# Finding the pressure that gives CeIr5 (P6/mmm) its wanted change in volume per atom

Which pressure gives CeIr5 (P6/mmm) a change in volume per atom of −4.451 %, within 0.300 %, is the question here, and calculations with r2SCAN in VASP 6.6.1 settle it. Runs are available at 5, 10, 15 and 20 GPa and at no other settings.

The first run, at 5 GPa, gives −1.848 %. With the first run at the edge of the range and its value too high, every remaining candidate lies on one side. The search turns to 10 GPa and obtains −3.514 %.

The linear estimate from the last two runs points to about 12.8 GPa. We run the nearest available setting, 15 GPa, and obtain −5.030 %. No available setting meets the target. The target of −4.451 % lies between the results for 10 GPa and 15 GPa, which are neighbours, and 15 GPa comes closest with −5.030 %. Linear interpolation between them places the target near 13.1 GPa.